In this section I look for the biaxial strain in the (001) plane that brings the minimum direct gap of HfTiO4 (I-4m2) to 2.596 eV, within 0.009 eV, with calculations done in FLEUR at the PBE level. These calculations start from crystal structures which had been relaxed with PBEsol beforehand. Only the settings -2.4, -1.6, -0.8 and 0 % were available for the runs.

The search begins at 0 %, where the result is 2.543 eV. A value below the target was obtained in the first run, which used a setting at one end of the range. The search is therefore continued on the one remaining side, with −0.8 %. The result is 2.590 eV. This value is sufficiently close to the target, and so no further runs were needed.